Task: find the biaxial strain in the (010) plane that gave Eu2MgO3 (Immm) a volume per atom of 13.274 Å³, to within 0.020 Å³. The calculations were done with PBEsol in VASP. Calculations were limited to the settings -2.4, -1.6, -0.8 and 0 %.

The first run, at -2.4 %, gave 13.126 Å³. The result so far was too low. Since stretching a crystal usually gives it more volume, the next run used -1.6 %, which gave 13.285 Å³.

With the result inside the tolerance around the target of 13.274 Å³, the search finished after two runs. An interpolation between the runs placed the exact value of 13.274 Å³ at about -1.655 %.